Search over biaxial strain in the (0001) plane for a prescribed phonon-limited electron mobility at 300 K normal to the strained plane of SiC (wurtzite)

At which biaxial strain in the (0001) plane does the phonon-limited electron mobility at 300 K normal to the strained plane of SiC (wurtzite) come to 2232.5 cm²/(V s) within 40.0 cm²/(V s)? This was determined from a series of PBEsol calculations performed with Quantum ESPRESSO 7.5. The mobility also draws on other calculations: HSE06 bands from VASP, and GGA electron–phonon couplings from Quantum ESPRESSO. Runs are available at -1.5, 0, +1.5 and +3 % and at no other settings.

Starting at +3 %, we obtain 252.5 cm²/(V s).

An undershoot at the very first run, which used the outermost setting, leaves a single direction open. Moving one step in that direction, to 0 %, gives 2124.4 cm²/(V s).

The change is in the correct direction but too small. A run at -1.5 %, further along, gives 2216.5 cm²/(V s).

This lies within the tolerance, and the search ends here.